**Control of maximum atomic spin moment in SrCaRu2O6 (I-42m) by pressure**

We seek the pressure for which the calculated maximum atomic spin moment of SrCaRu2O6 (I-42m) equals 0.97 μB within 0.02 μB. All runs use PBEsol in VASP 6.6.1. The setting can take only the values 0, 4, 8 and 12 GPa, and each run uses one of these.

We begin at 0 GPa, which yields 1.07 μB.

An extreme setting was used first, and the value it produced is above the target. Because no setting lies further out, the search proceeds inward to 8 GPa, which gives 0.92 μB.

A straight line through the last two runs reaches the target at about 5.3 GPa. The nearest available setting is 4 GPa, which gives 1.00 μB.

The search ends without a match. Between the neighbouring settings 4 GPa and 8 GPa the result passes the target of 0.97 μB, yet both results lie outside the tolerance. 4 GPa comes closest, at 1.00 μB. Linear interpolation puts the target at about 5.5 GPa.

For reference, the runs described so far are listed below in chronological order.

| pressure (GPa) | max. spin moment of an atom (μB) |
|---|---|
| 0 | 1.07 |
| 8 | 0.92 |
| 4 | 1.00 |